Among 14 crystals of space group R-3m, we seek a crystal whose density equals 9.68 g/cm³ to within 0.30 g/cm³. Candidates are calculated one after the other with PBEsol, using VASP.

The following table lists the candidates together with the mean atomic mass of each, already known.

| candidate | mean atomic mass (u) |
|---|---|
| MgAl3Si8 | 27.49 |
| Fe6AuSn4 | 91.53 |
| CoNi2Cu2 | 60.68 |
| Mg2TeS | 52.07 |
| Sc2InB2N5 | 29.64 |
| Mn4CdS5 | 49.25 |
| Li9P2N | 11.53 |
| VNiSi4 | 37.00 |
| Zr2CO | 52.61 |
| GaHO2 | 25.68 |
| Mo2P2O | 53.97 |
| Ta7Ni6 | 124.52 |
| Sc2AsO | 45.21 |
| Pb2TeSe | 155.24 |

For crystals of space group R-3m, previous calculations indicate that the density is mostly higher where the mean atomic mass is higher. The candidates are selected on this basis.

The search begins with Zr2CO. Its density is 7.07 g/cm³. Too low a result calls for a higher mean atomic mass. The candidate Fe6AuSn4, at 91.53 u, gives 9.80 g/cm³. This is the crystal that was looked for, and the search stops here.